Sought: the strain along [001] under uniaxial stress that gives Si2Ge (I-4m2) a mean nearest-neighbour distance of 2.3766 Å ± 0.0006 Å. Method: PET-OMAD-S. Program: UPET. Calculations are available only at -2, -1, 0, +1 and +2 %.

At +2 %, the calculation yields 2.3815 Å.

The result is too high. The next setting, 0 %, was taken on the side indicated by the fact that stretching a crystal usually moves its atoms apart. It gave 2.3752 Å.

The target lies between the results at 0 % and +2 %, so the next run is at +1 %, between the two. It gives 2.3782 Å.

No available setting reaches 2.3766 Å within the tolerance. The two results that enclose it come from the neighbouring settings 0 % and +1 %. 0 % is the closer one, with 2.3752 Å. Linear interpolation places the target at about +0.5 %.